Among 14 indium-doped crystals, a crystal is sought whose maximum gap near the Fermi level is 0.670 eV ± 0.090 eV. Candidates are calculated one by one with r2SCAN in VASP 6.6.1.

For each candidate, the distance to the site's neighbours is available from earlier calculations. The values are these:

```
candidate   crystal structure                      defect  mean distance to neighbours (Å)
NaSnN                  P6_3mc  In-doped, cell of 24 atoms                           2.1900
WSnO5                      C2  In-doped, cell of 28 atoms                           2.1473
ZrGeO4                 I4_1/a  In-doped, cell of 24 atoms                           2.0354
AlAgO2               P6_3/mmc  In-doped, cell of 32 atoms                           2.1004
Al5B2As5P2                R3m  In-doped, cell of 42 atoms                           2.5459
MgSnAsP            I2_12_12_1  In-doped, cell of 32 atoms                           2.5971
ZrPdSn           half-Heusler  In-doped, cell of 24 atoms                           2.7740
AlGeP                    P3m1  In-doped, cell of 24 atoms                           2.5769
Al5As4P                   R3m  In-doped, cell of 30 atoms                           2.5996
Cd2TeSe                   R3m  In-doped, cell of 28 atoms                           2.7643
Zn3TeSeS                 Imm2  In-doped, cell of 30 atoms                           2.7038
SnSiO4                P-42_1m  In-doped, cell of 24 atoms                           2.1067
GeSnO4                  I-4m2  In-doped, cell of 30 atoms                           2.1253
CdP2                   Pna2_1  In-doped, cell of 24 atoms                           2.6119
```

In earlier results for indium-doped crystals, the maximum gap near the Fermi level mostly falls as the distance to the site's neighbours rises: a larger distance to the site's neighbours goes with a smaller maximum gap near the Fermi level. The candidates are chosen accordingly.

Calculation begins with In-doped MgSnAsP, which gives 1.325 eV. The result exceeds the target. The next candidate has a larger distance to the site's neighbours: In-doped Cd2TeSe (2.7643 Å), giving 0.676 eV. This is the crystal sought. The search is complete after two runs.